The aim was to identify, among 13 crystals that contain silicon, a crystal whose formation energy is 0.18 eV/atom to within 0.03 eV/atom, with each candidate calculated in turn by r2SCAN in GPAW. The following table collects the volumes per atom of the candidates, which are known from earlier calculations.

| candidate | volume per atom (Å³) |
|---|---|
| HfTiSi4C6 (P3m1) | 11.7 |
| Si5Ge6Sn (Cm) | 22.5 |
| CoNi2PdSi8 (Cm) | 13.6 |
| PtIrSi2 (Pmm2) | 14.2 |
| Si2Ge11Sn3 (Pm) | 24.6 |
| YTaSiGe (Pmc2_1) | 18.4 |
| VPtSi (half-Heusler) | 16.3 |
| SiGe2 (Imm2) | 21.9 |
| SiGe5 (Imm2) | 22.4 |
| SiGeSn2Te8 (Pmmm) | 32.6 |
| ZrHfSi2 (Pmn2_1) | 17.3 |
| TiPdSiGe (Pmn2_1) | 15.2 |
| Si3Ge2Sn (Cm) | 23.2 |

For crystals that contain silicon, earlier results indicate that the formation energy is mostly higher where the volume per atom is larger. We use this to guide the choice.

We began with SiGe2, whose formation energy comes out as 0.02 eV/atom. The value lies below the target, and the next candidate, Si2Ge11Sn3, has a larger volume per atom of 24.6 Å³. It yields 0.07 eV/atom. On a linear estimate from the two most recent results, the target corresponds to a volume per atom near 30.5 Å³. The closest remaining candidate is SiGeSn2Te8, at 32.6 Å³. Its result is 0.19 eV/atom. Since this lies within the tolerance, this crystal is the one that was looked for, and three runs were needed in all.